Screening of crystals of space group Imm2 for a target net spin moment per atom

To identify which of 11 crystals of space group Imm2 reaches a net spin moment per atom of 0.85 μB within 0.08 μB, the net spin moment per atom is calculated candidate by candidate with r2SCAN as implemented in the unnamed code. The geometries used here had been obtained beforehand by relaxation with PBEsol.

For each candidate, the density of states near the Fermi level obtained in earlier calculations is given in the table below.

```
candidate   DOS within 0.2 eV of the Fermi level (states/eV per atom)
Zn2CuO3                                                         0.450
Zr2Ti2VN5                                                       0.418
KCrBiO3                                                         0.268
Mn3FeNiPd3                                                      0.479
VSi4C5                                                          0.224
LaSmPt2Rh2                                                      0.935
MnFe2Co2                                                        0.903
FeCoNi                                                          0.796
Fe3CoNi3                                                        0.746
FeCoTe2                                                         0.589
KCrSbO3                                                         0.264
```

The choice of candidates was guided by earlier results for crystals of space group Imm2, according to which those with a higher density of states near the Fermi level mostly show a larger net spin moment per atom.

The first candidate is KCrBiO3, for which a net spin moment per atom of 0.57 μB is obtained. The value is too low, and Zr2Ti2VN5, having a higher density of states near the Fermi level of 0.418 states/eV per atom, is therefore examined. It gives 0.16 μB. For Zr2Ti2VN5, the result departs from the target rather than approaching it, which shows that the density of states near the Fermi level does not fully determine the outcome. The search proceeds. To raise the result, a crystal with a higher density of states near the Fermi level is selected: FeCoTe2 (0.589 states/eV per atom). Its calculation yields 0.85 μB. The target of 0.85 μB is reached within the tolerance, and the search was completed after three runs with this crystal.